Goal: among 11 crystals of space group P3m1 that contain phosphorus, find one with a band gap of 0.49 eV (tolerance 0.06 eV). Each candidate is calculated separately in VASP 6.6.1 at the B3LYP level. The crystal structures were relaxed beforehand with PBE.

Already available for all candidates is the mean atomic mass:

| candidate | mean atomic mass (u) |
|---|---|
| In3As2P | 87.5 |
| Al3As2P | 43.6 |
| GaInSbP | 84.3 |
| AlIn5P6 | 65.6 |
| Ga4In4Sb4As3P | 92.6 |
| Ga8Sb3As3P2 | 75.6 |
| In8Sb3As3P2 | 98.2 |
| Ga4In4Sb4AsP3 | 87.1 |
| Ga3As2P | 65.0 |
| GaIn5P6 | 69.1 |
| Al8Sb3As3P2 | 54.2 |

Guide for the choice: in earlier results for crystals of space group P3m1 that contain phosphorus, a higher mean atomic mass mostly comes with a smaller band gap.

For AlIn5P6, taken first, the band gap is 1.85 eV. Since the value is too high, a crystal with a higher mean atomic mass is chosen next. This is In8Sb3As3P2, with 98.2 u, and it gives 0.35 eV. The last two results, joined by a straight line, point to a mean atomic mass of about 95.2 u. Taking Ga4In4Sb4As3P, at 92.6 u, gives 0.45 eV. This is the crystal that was looked for, so the search stops here.